A prescribed density for Sr2SnO4 (I4/mmm) and the biaxial strain in the (100) plane required to reach it

It is asked at which biaxial strain in the (100) plane the density of Sr2SnO4 (I4/mmm) reaches 5.33 g/cm³, within 0.02 g/cm³. The question is answered by calculations with PBE in CP2K 2026.2. The settings open to calculation are restricted to -2.4, -1.2, 0, +1.2 and +2.4 %.

The first run, at -1.2 %, gives 5.51 g/cm³. The value obtained so far is too high. Since stretching a crystal usually lowers its density, the next run is made at +1.2 %, which gives 5.32 g/cm³. With this result the target of 5.33 g/cm³ is reached within the tolerance, and the search is ended. The setting at which exactly 5.33 g/cm³ would be reached is estimated by interpolation between the runs as about +1.07 %.